I search 15 crystals that contain aluminium for a maximum zone-centre phonon frequency without LO shift of 475.12 cm⁻¹, within 20.00 cm⁻¹. Each candidate gets its own MACE-MPA-0 calculation in MACE. For each candidate, the mean atomic mass is already known. The table gives it.

| candidate | structure | mean atomic mass (u) |
|---|---|---|
| AlNi2AgTe4 | I-42m | 95 |
| Al3In2As3N2 | R3m | 56 |
| TaAlMoC | P-6m2 | 79 |
| AlInAs2 | P-4m2 | 73 |
| Al3GaO6 | R3 | 25 |
| Al2Ga3SbAs4 | R3m | 68 |
| AlGaInAs3 | Cm | 73 |
| Ba2AlOsO6 | Fm-3m | 59 |
| TiMn4Al8 | I4/mmm | 37 |
| NbAlPb2O6 | Pmm2 | 63 |
| SrAl2InAs | P3m1 | 66 |
| Al2Ga6SbAs7 | P3m1 | 70 |
| LiAlTe2 | R3m | 72 |
| Al4In2As5P | Cm | 62 |
| CaAlCuSb2 | P3m1 | 75 |

Earlier results for crystals that contain aluminium show that those with a higher mean atomic mass mostly have a lower maximum zone-centre phonon frequency without LO shift, and I use that to guide the choice.

First comes NbAlPb2O6. Its maximum zone-centre phonon frequency without LO shift is 651.02 cm⁻¹. Since the result lies above the target, I pick TaAlMoC, whose mean atomic mass is higher at 79 u. It gives 477.61 cm⁻¹. It falls within the tolerance, so this crystal is the one, found after two runs.